We look for the biaxial strain in the (111) plane that gives ZnCu (CsCl type) a density of 8.231 g/cm³, within 0.020 g/cm³, using MACE-MPA-0 calculations in MACE. The available runs cover -2, -1, 0, +1 and +2 % and nothing in between.

The first run, at -1 %, gives 8.348 g/cm³. So far the result is too high, and stretching a crystal usually lowers its density. That points the search toward 0 %, where the value becomes 8.226 g/cm³.

This result falls inside the tolerance, and the search stops here. An interpolation between the runs places exactly 8.231 g/cm³ near -0.04 %.